The minimum direct gap of La3Ti2N3O4 (I-4m2) is to be brought to 1.012 eV, with a tolerance of 0.010 eV, by varying the biaxial strain in the (001) plane. All values are obtained from PBEsol calculations in Quantum ESPRESSO. Only a limited set of settings is available for the calculations, namely -4.5, -3, -1.5 and 0 %.

A first run is made at 0 %, and a value of 0.941 eV is obtained.
The first run was made at the extreme setting, and the value obtained is too low. Only settings on one side remain, so -1.5 % is taken next. It gives 1.018 eV.
This value is accepted, as it lies within the tolerance of the target.
From interpolation between the runs, the setting for exactly 1.012 eV is estimated to be about -1.38 %.